Task: find the biaxial strain in the (001) plane at which the maximum zone-centre phonon frequency without LO shift of Sc2InN3 (Immm) reaches 528.89 cm⁻¹, within 2.00 cm⁻¹. Calculations with PET-OMAD-S in UPET. Runs are available only at -2.4, -1.2, 0, +1.2 and +2.4 %.

Initial setting 0 %, result 542.68 cm⁻¹.

High by more than the tolerance. Second point at +2.4 %: 530.29 cm⁻¹. That meets the tolerance. No further runs needed.